To answer at which share of Mg replaced by Ba the maximum zone-centre vibration frequency of MgO (rock salt) reaches 166.08 cm⁻¹ within 20.00 cm⁻¹, runs with PBEsol in VASP are carried out. Only the settings 0, 50, 75 and 100 % were available for the runs.

Starting at 0 %, the calculation gives 540.66 cm⁻¹.

A value that is too high at an end of the range leaves just one direction to go. So the search moves to 75 %. This run gives 290.59 cm⁻¹.

Although the last step moved toward the target, it fell short, and 100 % is tried next, giving 168.19 cm⁻¹.

With this value inside the tolerance, the search is complete after three runs.